## Finding the share of Si replaced by Sn that gives SiC (zinc blende) the wanted mean nearest-neighbour distance

The mean nearest-neighbour distance of SiC (zinc blende) should come to 1.8839 Å, within 0.0200 Å. I searched for the share of Si replaced by Sn that does this, using PBE in VASP. We can only run it at 0, 25, 50, 75 and 100 %.

First I tried 75 %. The result was 2.0341 Å. That is too high. One run doesn't tell which way to go, so I ran a second one at 50 %. It gave 1.9959 Å.

The step helped but fell short. So I went further, to 0 %. That gave 1.8963 Å. This lies within the tolerance of the target. The search took three runs.